We look for a crystal with a maximum instantaneous d-shell moment of 2.993 μB within 0.100 μB among 10 crystals that contain platinum. Each candidate gets its own PBEsol+DMFT calculation in w2dynamics 1.1.5 on the bands of Quantum ESPRESSO 7.5. All structures were relaxed with r2SCAN before these calculations. The DMFT results are for the paramagnetic state at 600 K. Earlier calculations give the maximum lasting d-shell moment of each candidate, as the following table lists.

| candidate | max. lasting moment of a d shell (μB) |
|---|---|
| Al7Co3Ni2Pt2 (P2/m) | 0.405 |
| Al2Ni3Pt3 (Fmmm) | 0.253 |
| TiMnTlPt (F-43m) | 3.403 |
| Ni2Pt2W (C2/m) | 0.102 |
| CrPd3Pt (Cm) | 3.980 |
| PdPt (R-3m) | 0.096 |
| TiCu4Pt (F-43m) | 0.124 |
| Fe2CoPt5 (I4/mmm) | 2.824 |
| PtRh (P4/mmm) | 0.205 |
| Al7CoNi4Pt2 (Pm) | 0.337 |

Earlier results for crystals that contain platinum show that those with a larger maximum lasting d-shell moment mostly have a larger maximum instantaneous d-shell moment. We use this to guide the choice.

First we compute TiCu4Pt and find a maximum instantaneous d-shell moment of 1.643 μB. Too low, so we turn to a larger maximum lasting d-shell moment and pick Fe2CoPt5 (2.824 μB). The result is 2.980 μB. This meets the target 2.993 μB, so this crystal is the one we look for. The search ends after two runs.